This exercise finds the pressure giving YB2 (P6/mmm) an elastic constant C13 of 124.3 GPa, within 2.0 GPa. All runs are PBEsol calculations in VASP 6.6.1. The calculations can be set up for the following settings and no others: 0, 4, 8 and 12 GPa.

We start at 0 GPa and obtain 86.6 GPa. The first result, taken at an end of the range, was too low. This leaves only one direction open. Running with 8 GPa gives 112.3 GPa. Fitting a straight line to the last two results puts the target near 11.7 GPa. The run at 12 GPa, the nearest setting, gives 123.3 GPa. This meets the target of 124.3 GPa within the tolerance, and the search stops.